Screening crystals that contain tin for a crystal with a given formation energy

The question here is which of 13 crystals that contain tin has a formation energy of -2.10 eV/atom, within 0.09 eV/atom. The formation energy is calculated with PBE+U in VASP, one candidate at a time.

We already know the mean atomic mass of every candidate, as the table below shows.

\begin{tabular}{lrr}
\hline
candidate & structure & mean atomic mass (u) \\
\hline
MnAg2Sn2F14 & C2/m & 40.7 \\
NaMnSnO4 & Cmcm & 37.2 \\
GdErSn & P6\_3/mmc & 147.7 \\
GdCu5Sn & Pnma & 84.8 \\
Rb2CrSn3O9 & P6\_3/mmc & 48.2 \\
Li2Mn3SnO8 & Cc & 30.4 \\
GdIrSn & Pnma & 156.1 \\
LiEu2Sn7 & P-4m2 & 114.2 \\
Gd6Mg17Sn6C & Fm-3m & 69.4 \\
EuCo9Sn2 & I4\_1/amd & 76.6 \\
RbMnSn3O8 & Cm & 48.0 \\
MnSnBiO5 & C2/m & 57.8 \\
NaMn2SnF9 & C2/c & 32.5 \\
\hline
\end{tabular}

Earlier results help here. Among crystals that contain tin, those whose mean atomic mass is higher mostly have a formation energy that is higher, and this guides the choice.

For GdCu5Sn, the first candidate, the result is -0.24 eV/atom. This is too high, so we turn to a crystal with a lower mean atomic mass: Li2Mn3SnO8, with 30.4 u. It gives -2.11 eV/atom. That settles the search: this crystal is the one that was looked for.